The question is which pressure brings the mean nearest-neighbour distance of TiCu (WC type) to 2.654 Å, within 0.002 Å. Runs with r2SCAN in VASP 6.6.1 are used to find it. The available runs cover the settings 0, 1.5, 3 and 4.5 GPa. No other setting can be run.

The first run, at 0 GPa, gives 2.693 Å. It is known that pressure usually brings the atoms closer together. With the current value too high, this fixes the side on which the next setting lies. The run at 1.5 GPa gave 2.679 Å.

A straight line through the last two runs reaches the target at about 4.2 GPa. The nearest available setting is 4.5 GPa, which gives 2.653 Å. This result lies within the tolerance, so the search ends here.